**Search over the biaxial strain in the (0001) plane for a target effective hole mass of ZnAl3GaCdO8 (R3m)**

The biaxial strain in the (0001) plane at which the effective hole mass of ZnAl3GaCdO8 (R3m) reaches 1.68 mₑ, within 0.03 mₑ, is sought by calculations with r2SCAN in the unnamed plane-wave code. Calculations are available for -1.5, -0.75, 0 and +0.75 % only.

The first calculation, at 0 %, results in 1.09 mₑ. Too low a value is obtained, so a second run is made at −1.5 % to establish the direction. The result is 1.03 mₑ. The change moved the value away from the target. A run on the other side, at +0.75 %, gives 1.68 mₑ. This is within the tolerance, and the search is ended.

Each run described above is listed in the table, in order of execution.

```
strain (%)  hole mass (mₑ)
0                     1.09
−1.5                  1.03
0.75                  1.68
```